Density of states near the Fermi level of FeCuO2 (C2/m) as a function of biaxial strain in the (001) plane

At which biaxial strain in the (001) plane does the density of states near the Fermi level of FeCuO2 (C2/m) equal 0.66 states/eV per atom, within 0.01 states/eV per atom? The question is answered by PBEsol calculations in GPAW. No settings other than -1.2, 0, +1.2 and +2.4 % are accessible to calculation.

The first run, at 0 %, gives 0.64 states/eV per atom. Since the value is too low and its dependence on the setting is not yet known, a further run is made at +2.4 %. It gives 0.60 states/eV per atom. The straight line through the two most recent points crosses the target at about -1.2 %. A run at -1.2 %, the nearest available setting, gives 0.70 states/eV per atom. The search ended without a matching setting. The results for -1.2 % and 0 %, adjacent among the available settings, bracket the target of 0.66 states/eV per atom, yet both lie outside the tolerance. The nearest result, 0.64 states/eV per atom, belongs to 0 %, and a straight line between the two results reaches the target at approximately -0.4 %.